The task is to find, among 9 crystals of two elements, a crystal whose density is 7.35 g/cm³ to within 0.10 g/cm³. Candidates are computed one by one with optB88-vdW in VASP 6.6.1. We already have the mean atomic mass for all candidates. These values are listed here.

| candidate | structure | mean atomic mass (u) |
|---|---|---|
| PbSe | rock salt | 143.1 |
| YHg | CsCl type | 144.7 |
| HgTe | zinc blende | 164.1 |
| PbS | rock salt | 119.6 |
| SnO | P4/nmm | 67.4 |
| ZnAu | CsCl type | 131.2 |
| TaS2 | CdI2 type | 81.7 |
| PbTe | rock salt | 167.4 |
| Al2O3 | R-3c | 20.4 |

In earlier results for crystals of two elements, candidates with a higher mean atomic mass have mostly had a higher density, which points the search in a useful direction.

Our first choice is TaS2. Its density is 6.85 g/cm³.

The value is below the target, so we turn to a crystal with a higher mean atomic mass. For PbS, at 119.6 u, the result is 7.38 g/cm³.

That matches 7.35 g/cm³ within the tolerance, so this crystal is the one sought, found after two runs.